# Setting the volume per atom of Al4Pt3Ir (R3) by varying the strain along [0001] under uniaxial stress

At which strain along [0001] under uniaxial stress does the volume per atom of Al4Pt3Ir (R3) reach 14.49 Å³, within 0.01 Å³? Runs with PET-MAD-S 1.6 in UPET 0.3.1 answer this. Only the settings -2, -1, 0, +1 and +2 % are available for calculation, and no values in between can be run.

A first run at 0 % yields 14.38 Å³. It is known that stretching a crystal usually gives it more volume. Because the current value is too low, the next run used +1 % and obtained 14.43 Å³. The last two runs, joined by a straight line, point to about +2.2 %. At +2 %, the nearest available setting, the result is 14.49 Å³. Since the result is within the tolerance, the search ends.

The table below lists every run described above, in the order in which they were made.

```
strain (%)  volume per atom (Å³)
0                          14.38
1                          14.43
2                          14.49
```